At which biaxial strain in the (10-10) plane does the volume per atom of Rh2O3 (R-3c) come to 10.739 Å³, within 0.007 Å³? This was answered with PBEsol calculations in GPAW 26.7.0. Runs were possible only at 0, +0.5, +1 and +1.5 %.

The search started at 0 %, which gave 10.595 Å³. The value so far was too low. Since stretching a crystal usually gives it more volume, the next run used +0.5 %, which gave 10.643 Å³. The last two results, joined by a straight line, pointed to about +1.50 %. The nearest setting was +1.5 %, which gave 10.738 Å³. That met the target of 10.739 Å³ within the tolerance, which closed the search.